## Finding the biaxial strain in the (001) plane for a target volume per atom in Al5SbAs4 (I-4m2)

This search concerns Al5SbAs4 (I-4m2) and its volume per atom. The target is 23.818 Å³, with a tolerance of 0.020 Å³. The setting to vary is the biaxial strain in the (001) plane, and the runs use PBEsol in Quantum ESPRESSO. The only settings that can be computed are -1, -0.5, 0, +0.5 and +1 %.

We begin with a run at 0 %. This gives 24.066 Å³. The current value is too high. From physics, stretching a crystal usually gives it more volume. The search therefore moves to -0.5 %. This run gives 23.945 Å³.

A linear estimate from the last two runs puts the target near -1.02 %. The closest setting that can be used is -1 %. The run there gives 23.824 Å³. The result lies within the tolerance. The search took three runs in total.